Suppose we need a density of 5.3 g/cm³, within 0.3 g/cm³, and have 13 crystals of space group I4/mmm to choose from. Using SevenNet-0 in SevenNet 0.13.0, we calculate the density of one candidate after another. Each candidate's mean atomic mass is already available:

```
candidate   mean atomic mass (u)
Cu2Ru                      76.05
AlGa2Co3                   57.20
Al2SeO2                    32.99
K2CdH4                     27.81
NbPb2O4                    81.61
Ba3Sc2O5F2                 51.66
LaNi2Si2                   62.49
SrZn2Ge2                   72.73
CuAgSn                     96.71
Al8Co                      30.53
Mg6HgO7                    32.74
Pd2Pt3                    159.62
Zr4P4C                     55.64
```

Earlier results for crystals of space group I4/mmm show that those with a higher mean atomic mass mostly have a higher density. We use this to guide the choice. The calculation for K2CdH4, the first candidate, gives 2.8 g/cm³. The result is below the target, so we move to a higher mean atomic mass. The crystal Ba3Sc2O5F2, at 51.66 u, gives 5.2 g/cm³. That meets the target: Ba3Sc2O5F2 gives 5.2 g/cm³. The search took two runs.